To establish the strain along [1-100] under uniaxial stress that gives Mg4H2O5 (P-3m1) a minimum direct gap of 4.492 eV, within 0.005 eV, a series of optB88-vdW calculations is run in VASP. The crystal structures had been relaxed with PBE+D3(BJ) beforehand. Calculations are available only at 0, +0.5, +1 and +1.5 %.

At 0 %, the starting point, the calculation gives 4.519 eV.

A value that is too high at the very edge of the range leaves only one direction open. Accordingly, +1 % is tried next, with a result of 4.458 eV.

A straight line through the two most recent results suggests the target near +0.44 %. The closest available setting is at +0.5 %, and there the value is 4.489 eV.

With this result inside the tolerance, the search is complete after three runs.

A complete list of the runs, in the order in which they were made, is given in the table below.

| strain (%) | minimum direct gap (eV) |
|---|---|
| 0 | 4.519 |
| 1 | 4.458 |
| 0.5 | 4.489 |